Which of these 10 crystals of three elements reaches a band gap of 3.652 eV (within 0.100 eV)? We check one candidate after another with LDA+U calculations in SIESTA 5.4.2. All geometries were relaxed with PBEsol beforehand. For each candidate the mean atomic mass is already available:

| candidate | mean atomic mass (u) |
|---|---|
| TaVO5 (I4mm) | 45 |
| NiWO4 (P2/c) | 51 |
| ZrTiO4 (R-3m) | 34 |
| MnCuO2 (P-1) | 38 |
| TaVO5 (P2_1/m) | 45 |
| HfTiO4 (Pmc2_1) | 48 |
| ZrTiO4 (I4_1md) | 34 |
| LiNbO3 (R3c) | 30 |
| MnSO4 (Cmcm) | 25 |
| KMnF3 (cubic perovskite) | 30 |

To choose among the candidates, we lean on earlier results for crystals of three elements. In those, a higher mean atomic mass mostly came with a smaller band gap. We start with LiNbO3, which gives 3.361 eV. That is too low. The next candidate, MnSO4, has a lower mean atomic mass (25 u) and gives 3.636 eV. This is close enough to the target of 3.652 eV, so the search ends with this crystal after two runs.